## Finding a chosen Debye temperature among crystals that contain tin

Using UPET with PET-OMAD-S, candidates among 13 crystals that contain tin are calculated one by one until one has a Debye temperature of 228 K, within 10 K. Known volume per atom values for the candidates, from earlier calculations:

| candidate | volume per atom (Å³) |
|---|---|
| GeSn2Pb (Pm) | 33.151 |
| HfAgSn (P-62m) | 20.109 |
| BaSn (Cmcm) | 38.184 |
| Si10Ge5Sn (P1) | 21.532 |
| Si3SnO8 (Immm) | 8.930 |
| WSnTeSe3 (C2/m) | 27.012 |
| MgSnPbSe3 (P3m1) | 25.035 |
| PdPtSnSb (P3m1) | 20.104 |
| Ge2SnS3 (Cm) | 21.138 |
| Ge9Sn (Cm) | 23.891 |
| K4AlAgSn2 (C2/m) | 34.282 |
| Si7Ge3Sn4 (R3m) | 24.222 |
| TiPtSn (half-Heusler) | 19.408 |

Earlier results for crystals that contain tin show that those with a larger volume per atom mostly have a lower Debye temperature. This guides the choice.

For HfAgSn, taken first, the Debye temperature is 195 K.

The result lies below the target. The next candidate therefore has a smaller volume per atom: TiPtSn, at 19.408 Å³, which gives 287 K.

To bring the value down, PdPtSnSb is chosen (volume per atom 20.104 Å³, larger). Result: 229 K.

Close enough to 228 K, so this crystal is the answer. Stopped after three runs.